For TaSi2 (P6_422), the biaxial strain in the (11-20) plane is sought at which the mean nearest-neighbour distance equals 2.570 Å within 0.002 Å. The search uses MACE-MPA-0 as implemented in MACE. Calculations can be run only at the following settings: -2.25, -1.5, -0.75 and 0 %.

Starting at 0 % yields 2.586 Å.

The value so far is too high. Since stretching a crystal usually moves its atoms apart, the next setting lies on the side this indicates, and -1.5 % gives 2.555 Å.

Fitting a straight line to the last two results puts the target at roughly -0.77 %. The closest setting that can be used is -0.75 %, and it gives 2.571 Å.

This is within tolerance of the target, so the search ends here.